Here is the question. Which of these 11 crystals that contain magnesium has a band gap of 1.626 eV, within 0.200 eV? We calculate the band gap one candidate at a time, with HSE06@PBE in GPAW. Before these calculations, the crystal structures had been relaxed. The method for that was PBE. The mean atomic mass is available for all candidates. Here are the values:

```
candidate,structure,mean atomic mass (u)
MgCd5Te3Se2S,Cm,96.60
Mg3ZnSe4,P-43m,56.77
Mg3Zn5S8,Pm,41.02
BaSrMg4Bi4,P-3m1,115.81
Mg2SnO4,spinel,33.05
MgHgTeSe,R3m,107.87
CaMgO2,P4/mmm,24.10
MgHfAl2O6,Imm2,35.28
Mg2Zn2TeSeS2,P1,56.26
Mg3Hg3SeS5,Cm,76.16
Mg2SiSnN4,I-4,31.43
```

Earlier results for crystals that contain magnesium show a trend. Those with a higher mean atomic mass mostly have a smaller band gap. We use this to guide the choice. First up is MgHfAl2O6, which gives 5.717 eV. The value is above the target. Next comes a crystal with a higher mean atomic mass: BaSrMg4Bi4, at 115.81 u. Its result is 1.002 eV. The last two results define a straight line. That line reaches the target near a mean atomic mass of 105.15 u. So we take MgHgTeSe, at 107.87 u, and get 0.888 eV. With MgHgTeSe, we got further from the target. The rule of thumb did not hold here. The mean atomic mass clearly is not the whole story. We fell short. So we pick MgCd5Te3Se2S, which has a lower mean atomic mass of 96.60 u. The result is 1.214 eV. Draw a straight line through the last two results. It puts the target at a mean atomic mass of about 82.36 u. Of the crystals left, Mg3Hg3SeS5 comes nearest, at 76.16 u. It gives 1.566 eV. That is close enough to the target. This crystal is the one, and it took five runs to find.